The question is at which thickness of a hydrogen-capped film with (11-20) faces the ionisation energy of Si3Ge (R3m) reaches 5.019 eV, within 0.030 eV. We answer it with PBE calculations in GPAW. Structure relaxation was done first, with r2SCAN, and the values here build on those structures. Any run has to use one of 3.9, 7.8, 11.6 and 15.5 Å. Settings in between are not available.

We start at 11.6 Å and get 4.552 eV. That is too low. One run does not tell us which way to go, so we try 3.9 Å next and get 5.032 eV. That lands within the tolerance around the target 5.019 eV, and we stop.